## Which of the crystals of space group P6_3mc has the density we want

I used PET-MAD-S 1.6+D3(BJ) in UPET to find which of 15 crystals of space group P6_3mc reaches a density of 4.8 g/cm³. The tolerance was 0.2 g/cm³, and each run covered one candidate.

Below is the mean atomic mass of each candidate, known before the search.

| candidate | mean atomic mass (u) |
|---|---|
| ZnIn2S4 | 60 |
| BiTeBr | 139 |
| NaSnN | 52 |
| CaAlBiO | 73 |
| GaTe | 99 |
| SnC | 65 |
| ZnO | 41 |
| CaAlPO | 29 |
| CdI2 | 122 |
| BiTeI | 154 |
| Cd4Te3Se | 114 |
| Al2InN3 | 35 |
| Hg3AsSe4I | 124 |
| Al2SeS | 41 |
| WTeSe | 130 |

Among crystals of space group P6_3mc, a higher mean atomic mass mostly goes with a higher density. That is what earlier results show. It guided my choice here. The first candidate is GaTe. Its density comes out as 5.4 g/cm³. Too high, so I picked CaAlBiO, whose mean atomic mass is lower at 73 u. Its result is 5.5 g/cm³. With CaAlBiO, the rule of thumb failed. Other factors besides mean atomic mass matter here. Since the value was too high, NaSnN was calculated next, its mean atomic mass of 52 u being lower. The result was 5.1 g/cm³. From the last two runs, a linear estimate gives a mean atomic mass of roughly 36 u. Al2InN3 has 35 u, the nearest of those left. The result is 4.9 g/cm³. That settles it, after four runs in total.